We want to find, among 11 crystals that contain magnesium, a crystal with a band gap of 2.388 eV, allowing 0.100 eV either way. The band gap is calculated one candidate after another with r2SCAN+D4 in the unnamed plane-wave code.

From earlier calculations we have the mean nearest-neighbour distance for each candidate. These values are shown below.

```
candidate	structure	mean nearest-neighbour distance (Å)
MgZnO2	R-3m	2.1028
Mg2Cd3Te5	I-4m2	2.8027
Mg2Cd3Se5	I-4m2	2.5980
Mg2Cd3S5	I-4m2	2.4806
Mg4ZnCdSe6	P3m1	2.5427
MgAg2SiS4	Pmn2_1	2.2612
MgSbSe3	R-3	2.5473
MgGaInO4	Imma	2.0153
MgO	wurtzite	1.9664
Mg3ZnO4	Cmmm	2.0937
Mg2SiO4	spinel	1.7748
```

For crystals that contain magnesium, earlier results indicate that mean nearest-neighbour distance and band gap mostly run against each other. A larger mean nearest-neighbour distance tends to mean a smaller value of band gap, and we let this steer the search. First we calculate Mg2SiO4 and obtain a band gap of 6.044 eV. Since the result is too high, we choose Mg2Cd3Se5, whose mean nearest-neighbour distance of 2.5980 Å is larger. The calculation gives 1.829 eV. The straight line through the two latest results meets the target at a mean nearest-neighbour distance of about 2.4888 Å. Among the remaining crystals Mg2Cd3S5, with 2.4806 Å, is closest, and its result is 2.375 eV. We have therefore found the crystal we were looking for, after three runs in total.